The search runs over 13 crystals of space group P3m1. The target effective hole mass is 0.276 mₑ, within 0.020 mₑ. One candidate at a time gets a PBE calculation in the unnamed plane-wave code. We start from what earlier calculations give us. That is the minimum direct gap of every candidate, listed below.

| candidate | minimum direct gap (eV) |
|---|---|
| Sc2Al3BN6 | 2.5 |
| Mg6TeSe5 | 1.6 |
| Mg2Zn2TeSe3 | 0.7 |
| HgPbS2 | 0.8 |
| ZnBeTeSe | 1.3 |
| ZnPbS2 | 1.7 |
| Sc3Ga5N8 | 1.9 |
| MgZnTe2 | 1.2 |
| CsAu3PCl | 0.8 |
| Al3GaIn2P6 | 1.1 |
| MgZn2SeS2 | 1.7 |
| Zn6TeSe5 | 0.4 |
| CdPbS2 | 1.9 |

Earlier results for crystals of space group P3m1 show a trend. Those with a larger minimum direct gap mostly have a larger effective hole mass. We use this to guide the choice.

1. First up is CdPbS2, which gives 0.797 mₑ.
2. Too high. We move to Al3GaIn2P6, whose minimum direct gap is smaller at 1.1 eV. That gives 0.319 mₑ.
3. That is too high. So we want a crystal whose minimum direct gap is smaller. We take CsAu3PCl, with a minimum direct gap of 0.8 eV. It gives 0.322 mₑ.
4. That is a step back. CsAu3PCl moved away from the target, against the trend. So the minimum direct gap alone does not decide it. Since the value is too high, we choose Mg2Zn2TeSe3, whose minimum direct gap is smaller, at 0.7 eV. Its result is 0.438 mₑ.
5. The result for Mg2Zn2TeSe3 moved away from the target. That goes against the rule of thumb. So the minimum direct gap is not all that matters. Since the result was too high, we chose Zn6TeSe5, with a smaller minimum direct gap (0.4 eV). Its result was 0.268 mₑ.

This is close enough to 0.276 mₑ. So this crystal is the one we wanted.